# Searching crystals that contain oxygen for a target mean nearest-neighbour distance

Which of 8 crystals that contain oxygen has a mean nearest-neighbour distance of 2.0792 Å, within 0.0100 Å? Candidates are calculated one at a time with PET-OMat-S+D3(BJ) using UPET. For every candidate, the mean atomic mass is already available. The list follows.

| candidate | structure | mean atomic mass (u) |
|---|---|---|
| TiSiO4 | Cmmm | 23.32 |
| In2O3 | R-3c | 55.53 |
| MgSn2O3 | P2_1/m | 51.62 |
| TeO2 | Pmc2_1 | 53.20 |
| CO2 | P4_12_12 | 14.67 |
| TaNb2VO10 | Pm | 41.26 |
| Ba2TaBiO6 | C2/m | 76.06 |
| Zr2HfTiO8 | P-42m | 44.73 |

Among crystals that contain oxygen, a higher mean atomic mass usually goes with a larger mean nearest-neighbour distance. The search uses this to pick the next candidate.

The search starts with Ba2TaBiO6. The result is 2.1809 Å. The last result is too high. A lower mean atomic mass should help, so TeO2 (53.20 u) is calculated. It gives 1.9058 Å. The last result is too low. A higher mean atomic mass should help, so In2O3 (55.53 u) is calculated. It gives 2.1454 Å. The search stops with no crystal found. To fit, a crystal would need a mean atomic mass of at least 53.20 u and at most 55.53 u. This follows from the results of three runs and from the rule used to pick candidates. No remaining candidate has such a mean atomic mass. The nearest value came from In2O3, which has 2.1454 Å.